This search runs through 10 films that contain titanium one at a time, calculating the work function with PBEsol in the unnamed plane-wave code, until one gives 3.6 eV within 0.1 eV. Known values of the mean nearest-neighbour distance, from previous calculations, for all candidates:

```
candidate      crystal structure                     film  mean nearest-neighbour distance (Å)
LiTiO2(11-20)               R-3m                    5.8 Å                                1.928
TiPdGe(10-10)              P-62m                   13.2 Å                                2.534
TiNiGe2(100)              Pmn2_1                    3.9 Å                                2.433
TiNiO3(0001)                 R-3                    4.5 Å                                1.812
Ti2NbSi3(100)                  –  11 Å, Nb at the surface                                2.613
ZrTiSi2(100)              Pmn2_1                    7.4 Å                                2.487
TiNi4Mo(110)                C2/m                    7.5 Å                                2.437
HfTiN(010)                  Cmmm                   11.2 Å                                2.114
TiTaSi4(100)                Amm2                    3.5 Å                                2.469
Ti2N(100)               I4_1/amd                    8.2 Å                                2.016
```

For films that contain titanium, earlier results link a larger mean nearest-neighbour distance to a larger work function in most cases. Candidates are chosen with this in mind. First, TiNi4Mo(110) is calculated. Result: 4.6 eV. Too high. A crystal with a smaller mean nearest-neighbour distance is chosen, HfTiN(010) (2.114 Å), and gives 3.6 eV. The search ends with this crystal.